The search covers 10 crystals that contain carbon, with the aim of finding a density of 2.2 g/cm³ (tolerance 0.2 g/cm³). Candidates were calculated one after another with PBE in VASP. The mean atomic mass of each candidate, known beforehand, is listed below.

```
candidate	structure	mean atomic mass (u)
Li3C4	P-6m2	10
CaCu3C2	P4/mmm	42
B6C	R-3m	11
MoC3	Cu3Au type	33
TiC	P-6m2	30
Ti2InC6	Fm-3m	31
CdC3	P4/mmm	37
RhC	zinc blende	57
LaMoC2	P-4m2	65
NdCdC	P-6m2	90
```

Within crystals that contain carbon, earlier results link a higher mean atomic mass to a higher density in most cases. The candidates were chosen on this basis.

The search starts with CaCu3C2, which gives 5.5 g/cm³.

The value lies above the target. Li3C4, whose mean atomic mass is lower at 10 u, was calculated next and gives 1.2 g/cm³.

Connecting the last two results by a straight line gives a mean atomic mass of about 17 u for the target. The next candidate, B6C (11 u), gives 2.3 g/cm³.

This crystal is the one sought, and the search ends after three runs.